# Selecting crystals that contain indium by bulk modulus

The bulk modulus of 13 crystals that contain indium is calculated one by one with PBEsol in VASP 6.6.1 until one comes to 83 GPa within 4 GPa. Earlier calculations provide the formation energy for all candidates, as shown here.

```
candidate      structure  formation energy (eV/atom)
LiInSn      half-Heusler                     -0.2433
Ga2In2Sb3P          Amm2                     -0.0881
In2TlP3             P3m1                     -0.0591
Zn2InCuS4          I-42m                     -0.6590
Al4GaInP6           P3m1                     -0.4674
InCu4Ag            F-43m                      0.0038
ScInN2             I-42d                     -0.8648
NbIn2SbO8             Cm                     -1.8959
Al4GaInP6           C222                     -0.4769
AlIn2AsP2           P3m1                     -0.2713
AlIn5P6             Pmm2                     -0.2579
AlInTe2             Pnma                     -0.2692
LuZnInNi           F-43m                     -0.3723
```

Within crystals that contain indium, earlier data link a higher formation energy with a lower bulk modulus in most cases. This guides the choice, and the rule is not applied beyond crystals that contain indium. AlIn5P6 comes first and gives 70 GPa. The result falls short of the target. Next is Al4GaInP6 (P3m1), whose formation energy is lower at -0.4674 eV/atom, and it gives 83 GPa. This crystal is the one sought, and the search ends after two runs.